Using PBEsol in FLEUR MaX-R8.1, we calculate the effective electron mass of 8 crystals that contain mercury one at a time until we find one that reaches 0.112 mₑ within 0.007 mₑ. The table below gives the band gap of every candidate, taken from earlier calculations.

| candidate | structure | band gap (eV) |
|---|---|---|
| CaHgF4 | Cmmm | 2.491 |
| HgF2 | fluorite | 0.784 |
| MgHgS2 | R3m | 0.693 |
| HgPbSe2 | P3m1 | 0.335 |
| ZnHgS2 | R3m | 0.349 |
| Mg2HgSeS2 | P3m1 | 0.636 |
| BeHgS2 | P-4m2 | 1.081 |
| MgHgS2 | P-4m2 | 1.068 |

For crystals that contain mercury, earlier results suggest that the band gap and the effective electron mass tend to rise together: a larger band gap mostly comes with a larger effective electron mass. This helps us choose among the candidates. We start with ZnHgS2, whose effective electron mass comes out as 0.057 mₑ. Since the value is too low, the search turns to a larger band gap, choosing Mg2HgSeS2 (0.636 eV). It gives 0.108 mₑ. With this result inside the tolerance, we have found the crystal we were looking for.